Searching among crystals of two elements for a target minimum direct gap

Here the search runs over 14 crystals of two elements, seeking a minimum direct gap of 7.88 eV within 0.30 eV. We compute one candidate at a time, with G0W0@PBE in VASP 6.6.1. Before these calculations, the structures were relaxed using r2SCAN, which is not the method used for the values here.

The candidates and their known mean atomic masses are as follows.

| candidate | structure | mean atomic mass (u) |
|---|---|---|
| CaSe | rock salt | 59.5 |
| K3Bi | Fm-3m | 81.6 |
| ZnO | rock salt | 40.7 |
| CO2 | P6_222 | 14.7 |
| GeC | zinc blende | 42.3 |
| CuCl | zinc blende | 49.5 |
| CaF2 | Pnma | 26.0 |
| AlN | wurtzite | 20.5 |
| CsI | rock salt | 129.9 |
| OsSb2 | Pnnm | 144.6 |
| SiGe2 | P3m1 | 57.8 |
| SiO2 | C222_1 | 20.0 |
| Li3As | P6_3/mmc | 23.9 |
| KCl | rock salt | 37.3 |

We choose with a rule drawn from earlier results for crystals of two elements: a higher mean atomic mass mostly means a smaller minimum direct gap.

For the first candidate, CO2, the calculation gives 9.41 eV.

That is too high, so next we take a crystal with a higher mean atomic mass: KCl, whose mean atomic mass is 37.3 u. It gives 7.99 eV.

This result is within the tolerance of the target value, so the search stops, having needed two runs.